# Selection from crystals that contain boron by formation energy

Here the question is which of 10 crystals that contain boron reaches a formation energy of -0.70 eV/atom within 0.05 eV/atom, answered by calculating one candidate at a time with PBE+D3(BJ) in GPAW 26.7.0. Earlier calculations provide the volume per atom of each candidate, as given in the table below.

| candidate | volume per atom (Å³) |
|---|---|
| NaBF4 (Cmcm) | 12.1 |
| InB2Sb3 (P-6m2) | 22.4 |
| AlBSbAs (Pmm2) | 20.5 |
| B2PN (Cmm2) | 12.5 |
| B4AsN3 (P-6m2) | 11.3 |
| AlB2As3 (P-6m2) | 17.6 |
| B4PN3 (R-3m) | 10.9 |
| ScB5P6 (Amm2) | 15.5 |
| AlB2As3 (P-3m1) | 16.1 |
| ScB5N6 (R32) | 9.4 |

The choice of candidates was guided by earlier results for crystals that contain boron, in which those with a larger volume per atom mostly show a higher formation energy.

For AlB2As3 (P-6m2), the first candidate, the result is 0.30 eV/atom.

As the value is above the target, B2PN is chosen next for its smaller volume per atom of 12.5 Å³, and it gives -0.21 eV/atom.

Too high. A crystal with a smaller volume per atom is chosen, B4PN3 (10.9 Å³), and gives -0.71 eV/atom.

This crystal is therefore the one sought, and the search ends here.